The task here is to find the share of I replaced by Br at which the mean nearest-neighbour distance of YCI (single layer) comes to 2.2189 Å, within 0.0040 Å. We answer it by calculation with PET-MAD-S 1.6 in UPET 0.3.1. We are restricted to the settings 0, 25, 50, 75 and 100 %, since these are the only ones for which calculations can be run.

Starting at 25 %, we find 2.2287 Å. Since the value is too high and a single run gives no direction, a further run follows at 0 %. It gives 2.2466 Å.

Drawing a straight line through the last two results, we expect the target at about 39 %. The closest setting we can use is 50 %. It gives 2.2112 Å. Neither 25 % nor 50 % gives a result within the tolerance, although the target of 2.2189 Å lies between them and they are neighbours among the available settings. Of the two, 50 % is closer, at 2.2112 Å. Drawing a straight line between the two results, one reaches the target at about 39 %.

All runs discussed so far are collected in the following table, in the order in which they were carried out.

| share replaced (%) | mean nearest-neighbour distance (Å) |
|---|---|
| 25 | 2.2287 |
| 0 | 2.2466 |
| 50 | 2.2112 |